## Target uniaxial stress of Mg3Cd5 (P3m1): determination of the required strain along [1-100] under uniaxial stress

At which strain along [1-100] under uniaxial stress does the uniaxial stress of Mg3Cd5 (P3m1) come to 1.0 GPa, within 0.1 GPa? This is answered by PBEsol calculations carried out in VASP. The settings available for runs are limited to -3, -1.5, +1.5 and +3 %.

The calculation at -3 % yields -1.2 GPa.

It is known that more stretching needs more tensile stress. With the current value too low, -1.5 % was therefore chosen next, and -0.3 GPa was obtained.

From a straight line through the last two results, the target is expected at about +0.7 %. The run at +1.5 %, the nearest possible, gives 0.7 GPa.

The linear estimate based on the last two runs is +2.4 %. Taking the nearest available setting, +3 %, yields 1.0 GPa.

Since the target is reached within the tolerance, the search is complete.